Determination of the biaxial strain in the (100) plane at which ZnCdMo2O8 (P2) attains a specified density

Calculations with PBEsol, carried out in Quantum ESPRESSO, were used to determine the biaxial strain in the (100) plane at which the density of ZnCdMo2O8 (P2) equals 5.970 g/cm³ within 0.007 g/cm³. Calculations are available only at the following settings: -0.8, 0, +0.8 and +1.6 %.

The run at 0 %, the first of the series, gives 5.928 g/cm³. As stretching a crystal usually lowers its density, and the value obtained so far was too low, the search continued with -0.8 %. The result was 5.975 g/cm³. With this result the target of 5.970 g/cm³ is met within the tolerance, and the search ends. By interpolation between runs, the setting for exactly 5.970 g/cm³ is about -0.715 %.